The aim is to find the strain along [001] under uniaxial stress at which V5SiB2 (I4/mcm) has a uniaxial stress of -6.8 GPa to within 0.7 GPa, using MACE-MPA-0 in MACE 0.3.16. The settings open to us are limited to -2, -1, +1 and +2 %.

At +1 % the result is 3.2 GPa. So far the result is too high, and more stretching needs more tensile stress. That points to -1 %, which gives -3.4 GPa.

Linearly, the target should lie near -2.0 %. The closest setting available is -2 %, and it gives -6.9 GPa. That meets the tolerance, and the search finishes after three runs.

All runs are collected in the following table, in the order in which they were performed.

```
strain (%)  uniaxial stress (GPa)
1                             3.2
-1                           -3.4
-2                           -6.9
```